The goal is to find the strain along [110] under uniaxial stress at which the volume per atom of Ta2RuW (P4/mmm) comes to 15.942 Å³, give or take 0.020 Å³. The tool for this is PBEsol, run in the unnamed code. The calculations could be run only at -3, -1.5, 0, +1.5 and +3 %.

The search begins at 0 %, which gives 16.006 Å³. A known effect guides the next step: stretching a crystal usually gives it more volume. The value so far is too high. So the search moves to -1.5 %. That run gives 15.929 Å³.

This result is close enough to the target of 15.942 Å³. The search is over after two runs. An exact 15.942 Å³ would lie at about -1.25 %, if we interpolate between the runs.